### Tuning the density of Co4NiSi10 (Immm) by pressure

For Co4NiSi10 (Immm), we look for the pressure that brings the density to 5.04 g/cm³, allowing a tolerance of 0.01 g/cm³. Each run is a calculation with SevenNet-0 in SevenNet. It is worth stating the constraint explicitly: the only settings available for runs are 0, 2, 4 and 8 GPa.

We begin at 2 GPa and obtain 4.99 g/cm³. The value so far is too low. Since pressure raises the density, the next setting should lie on the side this indicates, and so we take 8 GPa, which gives 5.15 g/cm³. Treating the last two runs as lying on a straight line, the target falls at about 3.9 GPa. At 4 GPa, the nearest available setting, we find 5.05 g/cm³. That lies within the tolerance of the target, so the search ends here.